At which biaxial strain in the (001) plane does the volume per atom of IrO2 (rutile) come to 10.49 Å³, within 0.02 Å³? This is found out here by a series of calculations with vdW-DF-C09, carried out in SIESTA. Calculations can be run only at the following settings: -1.5, -0.75, 0, +0.75 and +1.5 %.

To begin with, a calculation is made at 0 %. It gives 10.60 Å³.

So far the result is too high. It is known that stretching a crystal usually gives it more volume. Accordingly, −0.75 % is tried next, and 10.49 Å³ is obtained.

The difference from the target, 10.49 Å³, is now within the tolerance, so the search can be ended.